At which biaxial strain in the (0001) plane does the density of HgPbO3 (R32) reach 10.249 g/cm³, within 0.020 g/cm³? Calculations with r2SCAN in VASP answer this. Calculations are available only at the following settings: -2, -1, 0, +1 and +2 %.

The first run, at -2 %, gives 10.484 g/cm³. The value so far is too high. Since stretching a crystal usually lowers its density, the next setting should lie on the side this indicates, so we try -1 %. It gives 10.411 g/cm³.

If we draw a straight line through the last two results, it meets the target near +1.2 %. We run at +1 %, the closest setting available, and obtain 10.251 g/cm³. The result lies within the tolerance, so no further runs are needed.